Biaxial strain in the (0001) plane required for a target density of GaBSbP (P3m1)

At which biaxial strain in the (0001) plane does the density of GaBSbP (P3m1) reach 5.11 g/cm³, within 0.02 g/cm³? Calculations with PBEsol in VASP answer this. The choice of setting is restricted to 0, +1.5, +3 and +4.5 %.

First run: +3 %, with 4.83 g/cm³. The value so far is too low. Since stretching a crystal usually lowers its density, the next setting is 0 %, which gives 5.10 g/cm³. The target 5.11 g/cm³ is met within the tolerance, which ends the search after two runs.